Which of the crystals that contain chlorine has the wanted band gap

We search 13 crystals that contain chlorine for one whose band gap equals 1.29 eV within 0.10 eV. Each candidate in turn gets a calculation with PBE in VASP 6.6.1. Earlier calculations give the formation energy of each candidate, as the following table lists.

| candidate | structure | formation energy (eV/atom) |
|---|---|---|
| ScAlBr4Cl2 | P-1 | -1.4941 |
| RbHgCl3 | cubic perovskite | -1.1467 |
| Ca2ClF3 | R3m | -3.5184 |
| CsBa2AsCl2 | P-6m2 | -1.7151 |
| InTl2CuCl6 | P-3m1 | -0.9305 |
| FePCl | Pmn2_1 | -0.3599 |
| ZnTl2I2Cl2 | P2_1 | -0.9419 |
| KCdCl3 | cubic perovskite | -1.4326 |
| LiHgCl3 | cubic perovskite | -0.7695 |
| BaYbPCl | R3m | -1.6644 |
| Li2BiAsCl12 | P-1 | -0.7697 |
| Ba2SiN2Cl2 | C2/m | -1.3686 |
| Cr2PCl | P-4m2 | -0.0155 |

The choice follows a trend from earlier results for crystals that contain chlorine: those with a higher formation energy mostly have a smaller band gap.

1. A first calculation for Ca2ClF3 yields 5.93 eV.
2. A higher formation energy should bring the value down, so we try RbHgCl3 (-1.1467 eV/atom) and find 0.00 eV.
3. The last two points, on a straight line, place the target near a formation energy of -1.6626 eV/atom. We choose BaYbPCl, whose formation energy of -1.6644 eV/atom comes closest, and obtain 1.30 eV.

With this result, the search has found the crystal it needs.